Which of 13 crystals that contain antimony reaches an elastic constant C33 of 33.39 GPa, within 4.00 GPa? To answer this, I computed the elastic constant C33 of one candidate at a time with PET-MAD-S 1.6 in UPET.

The mean nearest-neighbour distance of every candidate is known from earlier calculations and is given in the following table.

| candidate | mean nearest-neighbour distance (Å) |
|---|---|
| CaAg4SbP (R3m) | 2.7608 |
| NaPdPtSb (P3m1) | 2.7130 |
| Al2GaInSb4 (P-4m2) | 2.6932 |
| Al2Ga3Sb3As2 (R3m) | 2.5452 |
| Al2InSb2As (I-4m2) | 2.6168 |
| GaSb (wurtzite) | 2.6573 |
| Al3SbPN (P3m1) | 2.1820 |
| Al4SbAs2P (P3m1) | 2.4613 |
| Al3Ga4Sb3As4 (R3m) | 2.5019 |
| Ga6Sb3AsP2 (P3m1) | 2.4787 |
| Ga4Sb2PN (R3m) | 2.3073 |
| K2Mg2SbP (P3m1) | 2.9038 |
| GaIn2SbN2 (P3m1) | 2.1686 |

I chose candidates using a trend seen in earlier results for crystals that contain antimony: those with a larger mean nearest-neighbour distance mostly have a lower elastic constant C33.

The search opened with Al4SbAs2P, which yielded 143.56 GPa. With the result too high, I selected K2Mg2SbP, which has a larger mean nearest-neighbour distance of 2.9038 Å. It yielded 34.02 GPa. This agrees with 33.39 GPa within the tolerance, so no further candidates needed to be examined.